We look for the biaxial strain in the (0001) plane at which InSe (P-6m2) has a mean nearest-neighbour distance of 2.6142 Å, within 0.0010 Å, and run LDA calculations in CP2K to find it. For this question, the data set offers runs at -2.4, -1.6, -0.8 and 0 % and nowhere else.

A first run at 0 % returns 2.6291 Å. The value so far is too high. Since stretching a crystal usually moves its atoms apart, the search moves to −0.8 %, which gives 2.6218 Å.

A linear estimate from the last two runs puts the target near −1.63 %. We run at −1.6 %, the closest setting available, and obtain 2.6148 Å. The target, 2.6142 Å, is reached within the tolerance, and the search stops.